Which of 15 crystals of three elements has a minimum direct gap of 3.089 eV, within 0.100 eV? The minimum direct gap is calculated for one candidate at a time, with PBE in FLEUR MaX-R8.1. All structures come from an earlier relaxation with r2SCAN. All candidates have a known mean atomic mass. The table gives these values.

\begin{tabular}{lrr}
\hline
candidate & structure & mean atomic mass (u) \\
\hline
InCuO2 & R-3m & 52.59 \\
Li2AgSb & F-43m & 60.88 \\
AlIn2As3 & P3m1 & 80.23 \\
Y2Te2O & P-6m2 & 89.80 \\
BaAg2S2 & I4/mmm & 83.44 \\
ZrHfO4 & P2\_1/c & 55.62 \\
LiCuCl2 & R-3m & 35.35 \\
MgSc2O4 & I4/mmm & 25.46 \\
Sc3AlO6 & R-3 & 25.78 \\
MgZn3Te4 & Amm2 & 91.36 \\
RbAgSe & half-Heusler & 90.77 \\
CaHfO3 & cubic perovskite & 53.31 \\
AlIn3O6 & R-3 & 46.74 \\
GaAlP2 & P-4m2 & 39.66 \\
BaTiO3 & cubic perovskite & 46.64 \\
\hline
\end{tabular}

Earlier results for crystals of three elements show a trend. Those with a higher mean atomic mass mostly have a smaller minimum direct gap. We use this to guide the choice. For BaAg2S2, the first candidate, the calculated minimum direct gap is 1.030 eV. The value falls short of the target. AlIn3O6, whose mean atomic mass is lower at 46.74 u, is calculated next. It gives 1.779 eV. The result is below the target. The next choice is MgSc2O4, with a lower mean atomic mass of 25.46 u. It gives 3.057 eV. This crystal meets the target. The search took three runs.